### Finding the pressure that gives BaLaSn2O6 (R32) a target lattice parameter c

I searched for the pressure that gives BaLaSn2O6 (R32) a lattice parameter c of 14.1594 Å, accepting a deviation of 0.0300 Å. All runs used CHGNet 0.3.0 with the chgnet package. The available settings are limited to 0, 3, 6 and 12 GPa, so the answer has to be taken from among these.

At 0 GPa, the calculation gives 14.4204 Å.

Because pressure usually shortens the lattice parameters, and the current value is too high, the appropriate next step is 6 GPa. The run there gives 14.0236 Å.

Linearly, the target would be reached at about 3.9 GPa. The nearest setting available is 3 GPa, and it yields 14.1469 Å.

With the result inside the tolerance, the search stops at this point.